# Searching over the biaxial strain in the (010) plane for a target density in Al3In5N8 (C2/m)

The task is to find the biaxial strain in the (010) plane at which Al3In5N8 (C2/m) has a density of 7.192 g/cm³, allowing a deviation of 0.008 g/cm³. To do so, we perform calculations with PBEsol in VASP. It should be kept in mind that runs are possible at -0.5, 0, +0.5 and +1 % and at no other settings.

At -0.5 %, the calculated value is 7.290 g/cm³. Our result is too high, and we use what is known to decide the next step. As stretching a crystal usually lowers its density, the appropriate setting is 0 %. With it we obtain 7.239 g/cm³.

The last two runs define a straight line, which crosses the target at approximately +0.46 %. At the nearest available setting, +0.5 %, we obtain 7.188 g/cm³. This lies within the tolerance, and we stop the search at this point.